We seek, among 11 films with (11-20) faces, a crystal with a work function of 4.00 eV. A deviation of 0.04 eV is accepted. Each candidate is calculated separately with PBE, using Quantum ESPRESSO 7.5. Each candidate's mean nearest-neighbour distance is available from earlier calculations. These values appear in the table that follows.

```
candidate          crystal structure                    film  mean nearest-neighbour distance (Å)
Hf2Ti2CN3(11-20)                R-3m                   6.3 Å                               2.0827
TiMo2N3(11-20)                     –  9 Å, Ti at the surface                               2.1011
WN2(11-20)                  P6_3/mmc                   4.4 Å                               1.5412
NbN(11-20)                   WC type                  14.8 Å                               2.1892
CoNiPd(11-20)                   P3m1                   3.9 Å                               2.4057
Mo5Ge2C3(11-20)                    –  7 Å, Ge at the surface                               2.2704
TiAl2CoNi2(11-20)               P3m1                   4.1 Å                               2.3982
NbSiC2(11-20)                   P3m1                   8.0 Å                               1.9144
Bi(11-20)                       R-3m                  13.7 Å                               3.0623
ZrTaCN(11-20)                   P3m1                   6.3 Å                               2.1159
CoTe(11-20)                NiAs type                   5.9 Å                               2.5002
```

Earlier results suggest a rule that holds for films with (11-20) faces. Where the mean nearest-neighbour distance is larger, the work function is mostly larger as well. We follow this rule in choosing candidates.

A first calculation, for WN2(11-20), gives a work function of 3.85 eV. The value is too low. A larger mean nearest-neighbour distance is called for, so NbSiC2(11-20) comes next (1.9144 Å). The result is 3.99 eV. The search is complete after two runs. This is the crystal sought.